Finding the pressure that gives Al3Ga2P5 (I-4m2) a chosen band gap

The task here is to find the pressure at which the band gap of Al3Ga2P5 (I-4m2) comes to 1.56 eV, within 0.01 eV. We answer it by calculation with PBE in VASP. Calculations are available only at the following settings: 0, 1.5, 3, 4.5 and 6 GPa.

We begin at 0 GPa and obtain 1.59 eV. A value that is too high at the very edge of the range leaves only one side to search. Of the settings on that side, 3 GPa comes next. It gives 1.52 eV. A straight line through the last two points meets the target at about 1.3 GPa. The nearest available setting, 1.5 GPa, yields 1.56 eV. That is within the tolerance, and the search stops here.